Finding a crystal with a target transverse speed of sound among crystals of space group R-3m

Here the search runs over crystals, not settings: 12 crystals of space group R-3m, each calculated in turn with MACE-MPA-0 in MACE 0.3.16, until one has a transverse speed of sound of 1.7 km/s within 0.1 km/s.

For guidance we use the mean atomic mass, which is known for all candidates:

| candidate | mean atomic mass (u) |
|---|---|
| Ga4InN5 | 46.37 |
| In2AsP | 83.88 |
| Hf3Cr2N5 | 70.95 |
| Sc4GaN5 | 31.96 |
| FeNi2Pt2 | 112.68 |
| TaVGe2 | 94.29 |
| AgSnBi | 145.19 |
| ZrTiO4 | 33.85 |
| Hf5B4C | 94.77 |
| LiTiO2 | 21.70 |
| ScInN2 | 46.95 |
| In4CoAu | 119.20 |

For crystals of space group R-3m, earlier results suggest that the transverse speed of sound is mostly lower when the mean atomic mass is higher. We let this guide the search.

1. Candidate one is ScInN2, and its transverse speed of sound is 3.8 km/s.
2. Too high. We pick a crystal with a higher mean atomic mass, In4CoAu (119.20 u), and get 1.8 km/s.

That is close enough to the target of 1.7 km/s, so this crystal is the answer.